Biaxial strain in the (0001) plane needed for a given density of states near the Fermi level in InCoNi (P3m1)

Target for InCoNi (P3m1): density of states near the Fermi level of 1.23 states/eV per atom, tolerance 0.01 states/eV per atom. The setting varied is biaxial strain in the (0001) plane. Calculations use LDA in Quantum ESPRESSO. Before this step, each structure was relaxed with PBEsol. The available settings are 0, +1, +2 and +3 %, and no others can be run.

The first calculation, at +2 %, returns 1.18 states/eV per atom. Result too low, direction unknown. At +1 %: 1.15 states/eV per atom. Drawing a line through the last two results gives about +3.7 %. At +3 % the result is 1.23 states/eV per atom. That meets the target of 1.23 states/eV per atom within tolerance. Search closed after three runs.

Runs so far, in the order they were carried out:

| strain (%) | DOS within 0.2 eV of the Fermi level (states/eV per atom) |
|---|---|
| 2 | 1.18 |
| 1 | 1.15 |
| 3 | 1.23 |